A search through crystals that contain aluminium for a given band gap

This search covers 14 crystals that contain aluminium. The goal is a band gap of 1.97 eV, within 0.10 eV. Candidates are calculated one at a time with HSE06 in VASP. Before these calculations, all structures were relaxed with PBE.

The mean atomic mass is already known for each candidate. The table lists it.

| candidate | mean atomic mass (u) |
|---|---|
| Mn4AlCuSe8 (F-43m) | 67 |
| ScAl2GaN4 (P3m1) | 28 |
| AlGaSbAs (Pmm2) | 73 |
| ScAl3O6 (R3) | 22 |
| ZnAl2P2I2 (Fmm2) | 62 |
| Al2CdSe4 (spinel) | 69 |
| YSc2AlN4 (Cm) | 33 |
| AlGaS3 (R3c) | 39 |
| Al5As2P3 (I-4m2) | 38 |
| AlInSbAs (Pm) | 85 |
| Al2Ga2SbAs3 (R3m) | 67 |
| Al2BiSb (I-42d) | 96 |
| YAl3B2N6 (P3m1) | 23 |
| Al2SbAs (Pca2_1) | 63 |

We know something about crystals that contain aluminium from earlier results. When their mean atomic mass rises, their band gap mostly falls. So a candidate with a higher mean atomic mass likely has a smaller band gap.

The first candidate is AlGaS3. Its band gap comes out as 2.43 eV.

This is too high. So we pick a crystal with a higher mean atomic mass: ZnAl2P2I2, with 62 u. It gives 2.01 eV.

The value agrees with 1.97 eV within the tolerance. So this crystal is the one we wanted.